# The pressure needed for a given mean nearest-neighbour distance of V2CuAuSe4 (P-6m2)

Here I looked for the pressure that gives V2CuAuSe4 (P-6m2) a mean nearest-neighbour distance of 2.3661 Å, allowing a deviation of 0.0040 Å. All runs used PBE in VASP. One thing to be aware of is that the setting cannot be varied freely. Runs are possible at 0, 5, 10 and 15 GPa and at no other values.

At 0 GPa, the starting point, the result is 2.4205 Å. The current result is too high, and pressure usually brings the atoms closer together. Putting those two together, the next setting to try was 10 GPa. It gave 2.3640 Å. This result is within the tolerance, which ends the search. To hit 2.3661 Å exactly, interpolation between the runs suggests a setting near 9.63 GPa.